The study seeks the biaxial strain in the (0001) plane at which Na2TaNbO6 (R3) has a density of 5.856 g/cm³, within 0.010 g/cm³. We run r2SCAN in VASP 6.6.1 to find it. Runs are available at -1, 0, +1 and +2 % and at no other setting.

The search begins at 0 %, which gives 5.813 g/cm³. With the value too low, the study turns to the side that the physics favours, because stretching a crystal usually lowers its density. It runs -1 % and obtains 5.886 g/cm³. The search ends without a suitable setting. The target of 5.856 g/cm³ lies between the results for -1 % and 0 %, which are neighbours, but neither falls within the tolerance. The closest is -1 %, with 5.886 g/cm³, and a straight line between the two results reaches the target at about -0.6 %.